Target: a volume per atom of 11.8 Å³ for ZrC (rock salt), with a tolerance of 0.1 Å³. The setting to vary is the share of Zr replaced by Nb, and the calculations use PBEsol in VASP. Only the settings 0, 25, 50, 75 and 100 % are available, so the search is limited to these values.

We start at 25 % and get 12.3 Å³.

That is too high. One run does not show which way to go, so a second run follows at 0 %. It gives 12.7 Å³.

From the last two runs, a linear estimate points to 56 %. Rounding to the nearest available setting, we run at 50 % and obtain 11.8 Å³.

The value lies within the tolerance of the target, so no further runs are needed.